**Finding a crystal with a given density of states near the Fermi level among crystals that contain hafnium**

The task is to find, among 12 crystals that contain hafnium, a crystal with a density of states near the Fermi level of 0.676 states/eV per atom. The tolerance is 0.020 states/eV per atom. The calculations use MS2 in GPAW, one candidate at a time. The geometries come from an earlier relaxation with r2SCAN, a separate method.

For every candidate, the mean atomic mass is known beforehand. The following table gives it.

```
candidate,mean atomic mass (u)
HfP2 (P6/mmm),80.1
ZrHfC2 (R-3m),73.4
Hf3Ge2 (P4/mbm),136.1
HfB2 (P6/mmm),66.7
ZrHf2MoN4 (P4mm),75.0
ZrHfTa2Si4 (Pmm2),93.0
HfTaSi (P3_212),129.2
HfTaC2 (R-3m),95.9
ZrHfN2 (P4/mmm),74.4
HfC2 (P6/mmm),67.5
HfSi (Cmmm),103.3
Hf3Nb3C4 (P3m1),86.2
```

Within crystals that contain hafnium, crystals with a higher mean atomic mass mostly show a higher density of states near the Fermi level. This comes from earlier results. It guides which candidate we try.

The search begins with HfP2, which gives 0.591 states/eV per atom. Since the result is too low, the next candidate has a higher mean atomic mass. It is ZrHfTa2Si4, whose mean atomic mass is 93.0 u. The calculation gives 0.421 states/eV per atom. The result for ZrHfTa2Si4 moved away from the target. This goes against the rule of thumb. So the mean atomic mass is not all that counts. The search goes on. Since the result is too low, the next candidate has a higher mean atomic mass. It is HfTaSi, whose mean atomic mass is 129.2 u. The calculation gives 0.645 states/eV per atom. Drawing a straight line through the two latest results gives a mean atomic mass of about 134.2 u. The nearest candidate left is Hf3Ge2, with a mean atomic mass of 136.1 u. Its result is 0.685 states/eV per atom. This is within the tolerance of the target. This crystal is the one we were looking for.